The target was a mean nearest-neighbour distance of 2.1139 Å, within 0.0300 Å, among 12 crystals of three elements. Calculations used PBEsol in VASP 6.6.1, one candidate at a time.

The table below gives the known mean atomic mass of every candidate.

| candidate | mean atomic mass (u) |
|---|---|
| GdNi2Si3 (P6/mmm) | 59.82 |
| CaCdGe (P-62m) | 75.04 |
| AlCoAg (P3m1) | 64.59 |
| NiSnSb (Pmn2_1) | 99.72 |
| Li5PO (F-43m) | 11.67 |
| Al3GaSe6 (Cm) | 62.45 |
| GeSnO4 (P-42_1m) | 42.56 |
| Ag2GeS3 (Cc) | 64.09 |
| Sc3GaPb (Pm-3m) | 82.36 |
| MnHSe2 (Cmcm) | 53.47 |
| Ni5Pd2Pt (P4/mmm) | 87.67 |
| InAuSb (Amm2) | 144.52 |

Among crystals of three elements, a higher mean atomic mass had mostly gone with a larger mean nearest-neighbour distance in earlier results. The search used this as a guide, within crystals of three elements only.

Candidate 1, CaCdGe, gave a mean nearest-neighbour distance of 2.8611 Å. Since the value exceeded the target, GeSnO4 was chosen for its lower mean atomic mass of 42.56 u. Its result was 1.9271 Å. From the last two points, a straight line gave about 49.06 u for the mean atomic mass at the target. MnHSe2, with 53.47 u, was nearest among those left and gave 2.1010 Å. This was the crystal sought, and the search for 2.1139 Å ended after three runs.